Which thickness of a film with (001) faces gives HfN (rock salt) a work function of 2.32 eV? The tolerance is 0.01 eV. Runs with PBE in GPAW settle this. Before these calculations, all structures were relaxed with PBEsol. Only the settings 6.8, 9.1, 11.3 and 13.6 Å are available for runs.

At 11.3 Å the result is 2.24 eV.

This falls short of the target. A second setting is tried to see the trend. At 13.6 Å the result is 2.23 eV.

The last change made matters worse. The setting 9.1 Å lies on the other side. It yields 2.29 eV.

The trend is right but incomplete. The run at 6.8 Å, further along, gives 2.32 eV.

The tolerance is met. The search is complete after four runs.